The question is at which strain along [010] under uniaxial stress the density of VPt (Pmma) reaches 14.504 g/cm³, within 0.010 g/cm³. Calculations with r2SCAN in the unnamed code answer it. Runs are available only at -1.6, -0.8, 0, +0.8 and +1.6 %.

The first run, at +1.6 %, gives 14.445 g/cm³.

So far the result is too low. Because stretching a crystal usually lowers its density, the search moved to +0.8 %. That run gave 14.509 g/cm³.

This is within the tolerance of the target, so the search stops.

The runs, interpolated, reach exactly 14.504 g/cm³ at about +0.863 %.